We ask at which thickness of a film with (10-10) faces the mean nearest-neighbour distance of NbMn (R-3m) reaches 2.4190 Å, within 0.0040 Å, and answer with PET-OMat-S calculations in UPET 0.3.1. Runs are available at 3.5, 4.3, 5.2 and 6 Å and at no other setting.

At 5.2 Å, the first calculation yields 2.4097 Å. The first value falls below the target, and a single run leaves the direction open. A run at 3.5 Å gives 2.2511 Å. The last change takes the value away from the target, so we calculate at 6 Å, on the other side, and get 2.4205 Å. This is within the tolerance, so the search ends.